Finding the strain along [001] under uniaxial stress at which SrSe (rock salt) reaches a target uniaxial stress

Calculations with PBEsol in Quantum ESPRESSO 7.5 were used to determine the strain along [001] under uniaxial stress at which SrSe (rock salt) attains a uniaxial stress of −1.2 GPa, within 0.2 GPa. Only the settings -2.4, -1.2, +1.2 and +2.4 % are accessible in the present set of runs.

Our initial setting of −2.4 % gives −2.9 GPa.

At this stage the result was too low. It is known that more stretching needs more tensile stress, so −1.2 % was chosen next, giving −1.3 GPa.

Since this result is within the tolerance, no further runs were needed. In total, the search took two runs.